Biaxial strain in the (110) plane needed for a given minimum direct gap in ZrSO (P4/nmm)

Calculations with r2SCAN, run in the unnamed code, were used to find the biaxial strain in the (110) plane that brings the minimum direct gap of ZrSO (P4/nmm) to 1.11 eV, allowing a deviation of 0.01 eV. For this question the available runs cover -3.6, -2.4, -1.2 and 0 % only.

The search begins at 0 %, where the result is 1.19 eV.

Too high at the extreme setting, so the next run moves inward. At -2.4 % the result is 1.11 eV.

With this the result falls inside the tolerance, so no further runs are needed.